This section identifies which of 12 crystals of space group P6_3/mmc has a c-axis thermal expansion coefficient at 300 K of 50.7 ×10⁻⁶/K, within 2.0 ×10⁻⁶/K. The c-axis thermal expansion coefficient at 300 K is calculated for one candidate at a time with PBEsol in VASP 6.6.1. Earlier calculations give the shear modulus of each candidate, as listed in the following table.

```
candidate,shear modulus (GPa)
BaAgBi,25
BaAgSb,28
InAuO2,34
KZnSb,20
HfBeSi,126
MoB2,226
GaInO3,76
RbAuTe,15
CoAgO2,58
LiNbO2,110
Ti2Sn,65
KCuTe,21
```

For crystals of space group P6_3/mmc, previous results show a smaller c-axis thermal expansion coefficient at 300 K in most cases where the shear modulus is higher. This relation directs the search.

1. The search begins with CoAgO2, whose c-axis thermal expansion coefficient at 300 K comes out as 6.3 ×10⁻⁶/K.
2. Since the result is too low, RbAuTe is chosen next for its lower shear modulus (15 GPa). Its calculation yields 54.2 ×10⁻⁶/K.
3. The last two results, taken on a straight line, point to a shear modulus of about 18 GPa. The closest remaining crystal, KZnSb with 20 GPa, gives 50.5 ×10⁻⁶/K.

With its result inside the tolerance, this crystal is the one sought, and no further candidates are examined.